Ru (hcp): adjusting pressure to reach a given volume per atom

The aim is to find the pressure at which Ru (hcp) has a volume per atom of 13.39 Å³ to within 0.01 Å³, using WC in SIESTA 5.4.2. Calculations can only be run at the following settings: 0, 2, 4, 6 and 8 GPa.

At 0 GPa the result is 13.47 Å³. At this stage the value is too high. Given that pressure lowers the volume per atom, the next setting is 4 GPa, at 13.32 Å³. From the last two runs, a linear estimate gives roughly 2.1 GPa. The run at 2 GPa, the closest available, yields 13.39 Å³. With 13.39 Å³ at 2 GPa, the target of 13.39 Å³ is met after three runs.